The band gap is to be calculated, candidate by candidate, for 12 crystals of space group C2 until one matches 0.42 eV within 0.09 eV. All runs use PBEsol in the unnamed plane-wave code. The mean atomic mass of each candidate is already known and listed below.

```
candidate,mean atomic mass (u)
AlGa3In2As6,76.3
SiGe3Sn2N8,42.5
Al4GaIn5Sb8As2,93.8
Si6Ge7Sn,56.8
Ga3In2N5,50.9
Al2GaIn2Sb4As,91.5
NiAuSn6Bi2,138.6
Ni5PdC2,53.0
Al3Ga2InSb4P2,73.7
CaMn2Si4O12,23.9
CsCuH2O2,38.4
K4TiCO6,26.0
```

Prior data on crystals of space group C2 link a higher mean atomic mass with a smaller band gap in most cases. This relation directs the search. We start with SiGe3Sn2N8, which gives 1.29 eV. The result exceeds the target. We turn to Al3Ga2InSb4P2, whose mean atomic mass is higher at 73.7 u, and obtain 0.25 eV. Since the value lies below the target, we choose Si6Ge7Sn, a crystal with a lower mean atomic mass (56.8 u). It returns 0.47 eV. After three runs, this crystal is identified as the one sought.